Crystals that contain barium screened for a target formation energy

This search covers 11 crystals that contain barium. The goal is a formation energy of -3.08 eV/atom, within 0.08 eV/atom. Candidates are calculated one at a time with PBE+D3(BJ) in GPAW 26.7.0. The volume per atom of each candidate was calculated earlier. The next table gives these values.

\begin{tabular}{lr}
\hline
candidate & volume per atom (Å³) \\
\hline
Ba2GaAuF8 (P4mm) & 16.4 \\
BaLiTeF (P4/nmm) & 24.2 \\
Ba2GaAuCl8 (P4mm) & 27.2 \\
Ba2GaAuBr8 (P4mm) & 32.0 \\
BaCl2 (fluorite) & 32.5 \\
BaLiBi (P-62m) & 32.5 \\
BaZrI2O2 (P4mm) & 24.5 \\
BaCuTeF (P4/nmm) & 22.6 \\
Ba2SnPbF8 (P4mm) & 17.8 \\
BaMg2Bi2 (P-3m1) & 33.3 \\
Ba3PbO (Pm-3m) & 32.7 \\
\hline
\end{tabular}

We know something about crystals that contain barium from earlier results. Their volume per atom and formation energy mostly rise together. So a candidate with a larger volume per atom likely has a higher formation energy. First comes BaLiTeF. The calculated formation energy is -2.36 eV/atom. This is too high. So we pick a crystal with a smaller volume per atom: Ba2SnPbF8, with 17.8 Å³. It gives -3.11 eV/atom. The result is close enough to the target. This crystal is the answer.